PdSb (NiAs type): setting the maximum zone-centre phonon frequency without LO shift by biaxial strain in the (10-10) plane

This section looks for the biaxial strain in the (10-10) plane that brings the maximum zone-centre phonon frequency without LO shift of PdSb (NiAs type) to 151.02 cm⁻¹ within 2.00 cm⁻¹. Each run is a PBE calculation in CP2K 2026.2. Runs can only be done at the following settings: 0, +1.5, +3 and +4.5 %.

At 0 %, our first calculation gives 183.01 cm⁻¹. The first run used the setting at one end of the range, and its result was already too high. That leaves only the settings on one side, so the next run uses +1.5 %, which gives 168.90 cm⁻¹.

A linear estimate from the last two runs points to about +3.4 %. We take +3 %, the closest available setting, and get 157.13 cm⁻¹. The last step went the right way but not far enough, so we go further, to +4.5 %. That gives 151.31 cm⁻¹. The result lies within the tolerance, which completes the search.